The biaxial strain in the (0001) plane is adjusted until the volume per atom of LiCrPBr (P3m1) lies within 0.05 Å³ of 18.38 Å³. Each run uses PBEsol as implemented in VASP. Only the settings 0, +1.5, +3 and +4.5 % are accessible in the calculations.

A first calculation is made at 0 %. It yields 17.37 Å³.
The last result was too low. The correction follows from the fact that stretching a crystal usually gives it more volume. The next run was made at +1.5 %. This gave 17.71 Å³.
A linear estimate puts the target at roughly +4.5 %. The nearest setting, +4.5 %, gives 18.41 Å³.
The result meets the target of 18.38 Å³ within the tolerance. No further run is needed, and the search ends after three runs.